### How the biaxial strain in the (110) plane controls the volume per atom of Ba2LuCu3O6 (P4/mmm)

Calculations with r2SCAN in the unnamed plane-wave code are used to find a biaxial strain in the (110) plane for Ba2LuCu3O6 (P4/mmm). At that setting, the volume per atom should equal 15.0 Å³ within 0.1 Å³. Runs are possible at -2, -1, 0, +1 and +2 %, and at no other setting.

The search starts at 0 %, which gives 14.5 Å³. So far the result is too low. It is known that stretching a crystal usually gives it more volume. The search therefore moves to +2 %. The value there is 15.0 Å³. This lies within the tolerance of the target, so the search ends.